This section describes how I searched for the thickness of a film with (001) faces at which the band gap of SiO2 (P4_12_12) equals 3.505 eV within 0.020 eV, with calculations at the vdW-DF-cx level in VASP. All calculations used structures that had previously been relaxed with PBE. Only 5.3, 7.1, 8.8 and 10.6 Å can be used as settings.

A first run at 10.6 Å results in 3.613 eV.

First run: an extreme setting, and the value is too high. There is nothing further out in that direction, so the search moves the other way. 8.8 Å gives 3.550 eV.

The last step went in the right direction but not far enough, so I continued to 5.3 Å. It gives 3.280 eV.

Since the results at 5.3 Å and 8.8 Å bracket the target, the next run was at 7.1 Å, between the two. It yields 3.497 eV.

The value is within the tolerance, so the search was complete after four runs.